## Screening crystals of space group P4/mmm that contain oxygen for elastic constant C13

Calculations with rigid-ion Morse in LAMMPS, carried out for one candidate at a time, are used to find which of 12 crystals of space group P4/mmm that contain oxygen has an elastic constant C13 of 129 GPa within 4 GPa.

The table below lists the mean nearest-neighbour distance of each candidate, taken from earlier calculations.

| candidate | mean nearest-neighbour distance (Å) |
|---|---|
| Ba3Ti2SnO9 | 2.1680 |
| SrCaGe2O6 | 2.0405 |
| Nd2TiZnO6 | 2.0636 |
| Sr3Zr2SnO9 | 2.2254 |
| SrTiAl2O6 | 2.0028 |
| Ca2TiSnO6 | 2.0975 |
| SrMgO2 | 2.4091 |
| SrZnO2 | 2.4060 |
| BaSrGe2O6 | 2.0831 |
| Ba3Zr2TiO9 | 2.2096 |
| Sr3Ti2SnO9 | 2.1289 |
| SrZrAl2O6 | 1.9900 |

For crystals of space group P4/mmm that contain oxygen, previous results show a lower elastic constant C13 in most cases where the mean nearest-neighbour distance is larger. This relation directs the search. The initial calculation, for Nd2TiZnO6, yields 93 GPa. A result below the target calls for a crystal with a smaller mean nearest-neighbour distance. The next candidate, SrZrAl2O6 (1.9900 Å), gives 142 GPa. Joining the two latest results by a straight line gives a mean nearest-neighbour distance of roughly 2.0095 Å for the target. Among those left, SrTiAl2O6 (2.0028 Å) is nearest, and its result is 131 GPa. This crystal is therefore the one sought, and the search ends.